The mean nearest-neighbour distance of Mg2TiSnO6 (R3) is to be brought to 1.952 Å, within 0.002 Å, by choosing the biaxial strain in the (10-10) plane. Each run is a PBEsol calculation in VASP. Calculations can only be run at the following settings: -3.6, -2.4, -1.2 and 0 %.

A first calculation at 0 % yields 1.974 Å. The value so far is too high. Since stretching a crystal usually moves its atoms apart, the next setting to try is -1.2 %, which gives 1.963 Å. A straight line through the last two runs reaches the target at about -2.4 %. The nearest available setting is -2.4 %, which gives 1.952 Å. This meets the target: at -2.4 % the value is 1.952 Å, against 1.952 Å, after three runs.

Below is a summary of every run, listed in the order in which it was done.

| strain (%) | mean nearest-neighbour distance (Å) |
|---|---|
| 0 | 1.974 |
| -1.2 | 1.963 |
| -2.4 | 1.952 |